Which of 11 films that contain cobalt reaches a density of states near the Fermi level of 0.740 states/eV per atom, within 0.020 states/eV per atom? PBEsol calculations in GPAW test one candidate at a time.

Each candidate's mean nearest-neighbour distance, taken from earlier calculations:

| candidate | crystal structure | film | mean nearest-neighbour distance (Å) |
|---|---|---|---|
| CoPt(110) | P4/mmm | 5.6 Å | 2.59 |
| CoCuTe4(001) | P2_1/c | 6.3 Å | 2.52 |
| CoRuSi2(001) | P2_1 | 4.6 Å | 2.34 |
| Mn2Co2SiGe(11-20) | P-6m2 | 4.0 Å | 2.43 |
| Co2Pd(110) | – | 7 Å, Pd at the surface | 2.40 |
| V2MnCo(110) | P4/mmm | 6.1 Å | 2.39 |
| LaCo2B2(100) | I4/mmm | 7.1 Å | 2.12 |
| GaCoAgAu(110) | P4mm | 4.1 Å | 2.48 |
| FeCoNi(100) | C2/m | 18.1 Å | 2.45 |
| CoCuSi4(11-20) | R-3m | 5.8 Å | 2.32 |
| BeCoNiGe(110) | F-43m | 3.9 Å | 2.27 |

For films that contain cobalt, earlier results suggest that the density of states near the Fermi level is mostly higher where the mean nearest-neighbour distance is larger, so the choice follows the mean nearest-neighbour distance.

The first candidate, Co2Pd(110), gives 1.076 states/eV per atom. The result is too high. Next comes BeCoNiGe(110), whose mean nearest-neighbour distance is smaller (2.27 Å). It gives 0.588 states/eV per atom. A straight line through the two latest results reaches the target at a mean nearest-neighbour distance of about 2.31 Å. Next is CoCuSi4(11-20), the closest left at 2.32 Å, giving 0.517 states/eV per atom. CoCuSi4(11-20) breaks the rule of thumb and moves away from the target. Since mean nearest-neighbour distance is not all that counts, the search goes on. To go up, the next choice is V2MnCo(110), whose mean nearest-neighbour distance of 2.39 Å is larger. It gives 0.880 states/eV per atom. A straight line through the last two results puts the target at a mean nearest-neighbour distance of about 2.36 Å. Of those left, CoRuSi2(001) comes nearest (2.34 Å) and gives 0.732 states/eV per atom. That matches the target of 0.740 states/eV per atom, so this is the crystal sought, found after five runs.